The question was which of 14 crystals that contain lutetium had an elastic constant C12 of 124.24 GPa, within 5.00 GPa. It was answered by r2SCAN calculations in the unnamed plane-wave code, one candidate after another. Before the search, the mean nearest-neighbour distance of each candidate was already known from earlier calculations:

```
candidate           mean nearest-neighbour distance (Å)
LuNbSi2O8 (I-4m2)                                 1.710
LuH2 (fluorite)                                   2.162
LuGaO3 (R3c)                                      1.988
LuAlGa2O6 (R3)                                    1.930
LuAu (CsCl type)                                  3.035
Lu6AlGaO12 (R-3)                                  2.032
LuNbSiGeO8 (I-4m2)                                1.756
Lu2AlGaO6 (R3)                                    1.963
LuGaO3 (P6_3cm)                                   1.978
LiLu (CsCl type)                                  3.139
Lu5Sn3 (P6_3/mcm)                                 3.027
LuAl3 (Cu3Au type)                                2.940
LuGa3 (Cu3Au type)                                2.945
Lu2O3 (P-4m2)                                     2.216
```

Earlier results for crystals that contain lutetium showed that those with a larger mean nearest-neighbour distance mostly had a lower elastic constant C12. This guided the choice of candidates.

The first candidate was Lu2AlGaO6, with an elastic constant C12 of 172.63 GPa. The value exceeded the target, so the search moved to a larger mean nearest-neighbour distance, taking Lu2O3 (2.216 Å). It gave 127.60 GPa. The search ended here, since this crystal was the one being looked for.